Calculations with VASP at the PBEsol level were used to find the biaxial strain in the (0001) plane for which the mean nearest-neighbour distance of CrCuS2 (R3m) lies within 0.0008 Å of 2.2523 Å. Only a fixed set of settings could be run, namely -2, -1, 0, +1 and +2 %.

A first run at 0 % resulted in 2.2595 Å.

The last result was too high, and because stretching a crystal usually moves its atoms apart, the following run used -2 %. It returned 2.2520 Å. Since this value lies within the tolerance, no further runs were needed, and the search took two runs in total.